Tuning the Fermi velocity of YZn (CsCl type) by changing the pressure

Suppose we need the Fermi velocity of YZn (CsCl type) to be 2.851 ×10⁵ m/s, to within 0.010 ×10⁵ m/s. At which pressure does that happen? Calculations with PBE+SOC in Quantum ESPRESSO 7.5 can tell us. These calculations start from structures that had already been relaxed with PBE. In this tutorial, the only settings we can run are 0, 2, 4 and 6 GPa.

As a first run, we take 0 GPa. This gives 3.050 ×10⁵ m/s.

The first run already used a setting at the end of the range, and its value came out too high. That leaves only the settings on one side of it, so the next run uses 4 GPa. It gives 2.907 ×10⁵ m/s.

From the last two runs, a linear estimate puts the target at roughly 5.6 GPa. We take 6 GPa, the nearest available setting, and obtain 2.848 ×10⁵ m/s.

Since this lies within the tolerance, no further runs are needed.